We look among 8 films with (11-20) faces that contain phosphorus for one with an electron affinity of 4.27 eV, to within 0.02 eV. Each candidate is calculated separately with r2SCAN+D3(BJ) in GPAW 26.7.0. Before these calculations, all structures had been relaxed with PBEsol.

From earlier calculations, the band gap of each candidate is already known:

```
candidate         crystal structure   film  band gap (eV)
Al3AsP2(11-20)                 P3m1  9.8 Å          1.193
AlInP2(11-20)                   R3m  8.0 Å          1.733
In2AsP(11-20)                  P3m1  8.4 Å          1.663
Ga3As2P(11-20)                 P3m1  7.9 Å          1.334
AlP(11-20)                 wurtzite  5.8 Å          1.594
Al2GaAs2P(11-20)               P3m1  7.9 Å          1.438
BeSiP2(11-20)                   R3m  7.2 Å          0.692
GaAlP2(11-20)                   R3m  7.7 Å          1.605
```

For films with (11-20) faces that contain phosphorus, previous results indicate that the electron affinity mostly falls as the band gap rises: a larger band gap tends to mean a smaller electron affinity. The choice of candidate follows this trend.

The first candidate is AlInP2(11-20), and its electron affinity comes out at 4.06 eV. To bring the value up toward the target, we try a smaller band gap. AlP(11-20), at 1.594 eV, gives 4.43 eV. According to a straight line through the two most recent results, the target corresponds to a band gap of about 1.654 eV. The candidate closest to this value is In2AsP(11-20), with 1.663 eV, and it produces 3.81 eV. A straight line through the last two results suggests a band gap near 1.612 eV. GaAlP2(11-20), at 1.605 eV, is the nearest remaining candidate and yields 4.26 eV. That result is within the tolerance, so this crystal is the one sought.